Which of 9 crystals that contain fluorine has an effective hole mass of 0.8 mₑ, within 0.1 mₑ? I calculate the effective hole mass one candidate at a time with rVV10 in the unnamed plane-wave code. Earlier calculations give the band gap of each candidate:

| candidate | structure | band gap (eV) |
|---|---|---|
| ZnH10C10N2F4 | P2_1/c | 2.6 |
| Pb4NClF4 | Cm | 1.8 |
| TlF | rock salt | 1.9 |
| PH2SeC8F3 | P-1 | 1.3 |
| La2SeCl2F2 | R-3m | 2.5 |
| PTeH2C8F3 | P-1 | 1.0 |
| GeSnPb2F8 | P4mm | 3.4 |
| BiTeF | P6_3mc | 0.9 |
| CsF | rock salt | 5.1 |

Earlier results for crystals that contain fluorine show that those with a larger band gap mostly have a larger effective hole mass. I use this to guide the choice.

First, BiTeF: 0.4 mₑ. Below the target, so the next candidate should have a larger band gap. PH2SeC8F3, at 1.3 eV, gives 2.3 mₑ. A linear estimate places the target at about 1.0 eV in band gap. Among the remaining crystals, PTeH2C8F3 (1.0 eV) is nearest. Its result is 1.4 mₑ. The search closes without a hit. Aiming at 0.8 mₑ, I expected the wanted band gap to fall between 0.9 eV and 1.0 eV, following the results so far and the search rule. No candidate left untried falls in that range. My closest result was 0.4 mₑ, for BiTeF.